Which strain along [11-20] under uniaxial stress gives AlN (wurtzite) a volume per atom of 10.515 Å³, within 0.006 Å³, is determined here by calculations with PBEsol in Quantum ESPRESSO. Runs could be performed at -0.75, 0, +0.75 and +1.5 % and at no other settings.

The search begins at 0 %, which gives 10.479 Å³. The value so far was too low. Since stretching a crystal usually gives it more volume, the next run moved to +0.75 %, which gave 10.517 Å³. That result is within the tolerance, and no further runs were needed.